Our aim is a mean nearest-neighbour distance of 2.5670 Å for Cu (fcc), within 0.0100 Å. The setting to vary is the share of Cu replaced by Pt, and each run is a MACE-MPA-0 calculation in MACE 0.3.16. Runs can be done at 0, 25, 50, 75 and 100 %, but not at any setting in between or beyond.

A first calculation at 25 % yields 2.6380 Å. That is too high, and one run does not show which way to go, so a second run is made at 75 %. It gives 2.7497 Å.

This took us further from the target, so we switch sides and run at 0 %. The result is 2.5738 Å. This lies within the tolerance, and we stop here after three runs.

The following table gathers the runs above, listed in the sequence in which they were performed.

```json
[
  {"share replaced (%)": 25, "mean nearest-neighbour distance (Å)": 2.6380},
  {"share replaced (%)": 75, "mean nearest-neighbour distance (Å)": 2.7497},
  {"share replaced (%)": 0, "mean nearest-neighbour distance (Å)": 2.5738}
]
```